This search looks for a crystal with an electron affinity of 3.40 eV, within 0.05 eV, among 15 films with (11-20) faces. Each candidate is calculated separately with PBE+D3(BJ) as implemented in GPAW. The calculations used structures previously relaxed with PBEsol.

For each candidate, the band gap from earlier calculations is given in the following table.

| candidate | crystal structure | film | band gap (eV) |
|---|---|---|---|
| In3As2P(11-20) | P3m1 | 4.2 Å | 1.7 |
| NaBiS2(11-20) | R-3m | 8.0 Å | 1.8 |
| Ga2SbAs(11-20) | R3m | 10.4 Å | 0.5 |
| GaIn2AsN2(11-20) | P3m1 | 7.2 Å | 0.3 |
| AlIn2SbAs2(11-20) | P3m1 | 8.7 Å | 1.0 |
| RbKCl2(11-20) | R-3m | 6.8 Å | 4.1 |
| AlGaSbP(11-20) | P3m1 | 8.2 Å | 1.2 |
| InAuTe2(11-20) | P3m1 | 9.1 Å | 0.9 |
| ZnSnBi2(11-20) | R3m | 4.6 Å | 0.4 |
| MgTe(11-20) | wurtzite | 11.4 Å | 2.7 |
| GaSb(11-20) | wurtzite | 4.3 Å | 1.3 |
| ZnCdSe2(11-20) | R3m | 10.3 Å | 1.5 |
| SnGeSiC(11-20) | P3m1 | 3.7 Å | 0.8 |
| GaInBiSb(11-20) | R3m | 4.5 Å | 0.9 |
| In2SbAs(11-20) | R3m | 4.5 Å | 1.4 |

The selection relies on a trend seen in earlier results for films with (11-20) faces: a larger band gap mostly accompanies a smaller electron affinity. The search begins with RbKCl2(11-20), which gives 1.49 eV. This is below the target, so a crystal with a smaller band gap is taken next: ZnCdSe2(11-20), with a band gap of 1.5 eV. It gives 4.13 eV. From the last two results, a linear estimate locates the target at a band gap of about 2.2 eV. NaBiS2(11-20), at 1.8 eV, is the closest candidate left and gives 2.96 eV. A linear estimate from the last two results puts the target near a band gap of 1.7 eV. The nearest remaining candidate is In3As2P(11-20) (1.7 eV), which yields 3.39 eV. This meets the target within the tolerance, and the crystal sought is thus identified.